This section searches 16 crystals that contain lead for an effective electron mass of 0.569 mₑ within 0.030 mₑ. Each candidate is calculated in turn with PBE in GPAW.

Previous calculations already determine the band gap for every candidate, which the table summarises.

```
candidate                  band gap (eV)
Sr2HfPbO6 (Fm-3m)                    2.4
Ti2SnPb3O9 (P-3m1)                   2.3
ZnPbSe2 (P3m1)                       0.7
Cs2Pb2I3Cl3 (Pmmm)                   1.3
Ba2Hf3PbO9 (P4/mmm)                  3.4
Ba2HfPbO6 (Fm-3m)                    2.1
Pb2SeS (P-4m2)                       0.5
CsPbI3 (cubic perovskite)            1.4
BaSrSnPbO6 (I-4)                     0.5
SnPb2Se4 (Ama2)                      1.3
K2Si2Pb2O7 (P-3)                     3.1
LiPbIO (C2/m)                        2.4
SnPb3Te4 (P4/mmm)                    0.4
ZrHfPb2O6 (Amm2)                     2.7
CdPbTeSe (Pmm2)                      0.5
BaZr2PbO6 (Amm2)                     3.4
```

The choice follows a trend from earlier results for crystals that contain lead: where the band gap is larger, the effective electron mass is mostly larger as well.

We calculate SnPb3Te4 first and obtain 0.129 mₑ. This is too low, so we turn to a crystal with a larger band gap: LiPbIO, with 2.4 eV, which gives 0.489 mₑ. A straight line through the last two results crosses the target at a band gap near 2.8 eV. We therefore calculate ZrHfPb2O6, whose band gap of 2.7 eV is closest, and get 0.347 mₑ. Contrary to the rule of thumb, ZrHfPb2O6 takes the result further from the target, which shows that the band gap is not all that counts. To bring the result up, we take a crystal with a larger band gap, namely BaZr2PbO6 at 3.4 eV. Its result is 0.656 mₑ. From a linear estimate through the last two results, the target lies at a band gap of about 3.2 eV. The closest remaining crystal, K2Si2Pb2O7 (3.1 eV), gives 0.561 mₑ. The calculation for K2Si2Pb2O7 gives 0.561 mₑ, which meets the target. The search takes five runs.